Which of 10 crystals of space group Cm has a maximum zone-centre phonon frequency without LO shift of 183.21 cm⁻¹, within 20.00 cm⁻¹? We calculate the maximum zone-centre phonon frequency without LO shift for one candidate at a time with PET-OMAD-S in UPET 0.3.1.

Earlier calculations give the mean nearest-neighbour distance for every candidate. These values are collected in the following table.

| candidate | mean nearest-neighbour distance (Å) |
|---|---|
| Al2CuAg | 2.642 |
| Pb6Se5S | 2.939 |
| Cu2HgSnTeSeS2 | 2.393 |
| Al2GaIn3As3P3 | 2.471 |
| Ge9Sn | 2.472 |
| ReW3O12 | 1.842 |
| Y2Al3SiSn | 2.728 |
| Si5SnC2 | 2.038 |
| HfMoAs4 | 2.597 |
| ZnCd2Hg2S5 | 2.447 |

For crystals of space group Cm, earlier results link a larger mean nearest-neighbour distance to a lower maximum zone-centre phonon frequency without LO shift in most cases. The choice of candidates follows this rule.

The search begins with Si5SnC2, which gives 733.74 cm⁻¹.

This is too high, so the next candidate has a larger mean nearest-neighbour distance: Y2Al3SiSn, with 2.728 Å. It gives 324.66 cm⁻¹.

Since the value is above the target, the next choice is Pb6Se5S, whose mean nearest-neighbour distance is larger at 2.939 Å. The result is 178.03 cm⁻¹.

This crystal meets the target of 183.21 cm⁻¹, and the search stops here.